**Finding the strain along [001] under uniaxial stress for a set volume per atom in LaAlO3 (cubic perovskite)**

This entry finds the strain along [001] under uniaxial stress at which the volume per atom of LaAlO3 (cubic perovskite) reaches 10.55 Å³, within 0.01 Å³. Calculations with PBEsol+D4 in the unnamed plane-wave code supply each value. Only the settings -3, -2, -1 and 0 % are available for this search.

The initial setting is -2 %, and the result is 10.51 Å³. The value so far is too low. Since stretching a crystal usually gives it more volume, the search moves to 0 %, which gives 10.60 Å³.

By a linear estimate from the last two runs, the target lies at about -1.1 %. At the nearest setting, -1 %, the result is 10.55 Å³. With this result inside the tolerance, the search concludes after three runs.

The following table gives all runs in the order in which they were made.

```json
[
  {"strain (%)": -2, "volume per atom (Å³)": 10.51},
  {"strain (%)": 0, "volume per atom (Å³)": 10.60},
  {"strain (%)": -1, "volume per atom (Å³)": 10.55}
]
```